Finding the strain along [001] under uniaxial stress that gives NiAs2 (C2/c) the wanted volume per atom

Using PET-OMAD-S in UPET, we look for the strain along [001] under uniaxial stress at which the volume per atom of NiAs2 (C2/c) equals 17.176 Å³ to within 0.005 Å³. Keep in mind that calculations are available only at 0, +1, +2 and +3 %, so the answer has to be one of these settings.

The calculation at 0 % comes out at 17.082 Å³. So far the result is too low. Recall that stretching a crystal usually gives it more volume. Following that, we try +1 % next and obtain 17.127 Å³. From the last two runs, a linear estimate gives roughly +2.1 %. The closest available choice is +2 %, where we find 17.165 Å³. The last step went the right way but not far enough, so we go further, to +3 %. This gives 17.188 Å³. No setting meets the tolerance. The target of 17.176 Å³ lies between the results for +2 % and +3 %, which are neighbouring settings, but neither result is close enough. The closer of the two is +2 %, with 17.165 Å³. A straight line between the two results reaches 17.176 Å³ at about +2.5 %.